**The density of BiSbO4 (C2/c) as a function of biaxial strain in the (001) plane**

Using PET-OMat-S in UPET, we search for the biaxial strain in the (001) plane that gives BiSbO4 (C2/c) a density of 7.959 g/cm³, within a tolerance of 0.020 g/cm³. Only the settings -1, 0, +1 and +2 % can actually be computed here.

A first run at 0 % comes out at 7.911 g/cm³. We are too low at the moment. Recall that stretching a crystal usually lowers its density. Following that, we try -1 % next, which gives 7.999 g/cm³. The results for the neighbouring settings -1 % and 0 % bracket 7.959 g/cm³, but both fall outside the tolerance. The nearest is -1 %, at 7.999 g/cm³. If we interpolate in a straight line, the target sits at about -0.5 %.